The question here is which strain along [001] under uniaxial stress brings the density of MoB (I4_1/amd) to 8.80 g/cm³ within 0.01 g/cm³, and we address it with r2SCAN in the unnamed code. Only the settings -4.5, -3, -1.5 and 0 % were available for the calculations, and any answer must be drawn from them.

We begin at −3 %, which yields 8.74 g/cm³.
The value so far was too low. Because stretching a crystal usually lowers its density, the next run used −4.5 %, which gave 8.80 g/cm³.
That is close enough to the target of 8.80 g/cm³, and the search is complete after two runs.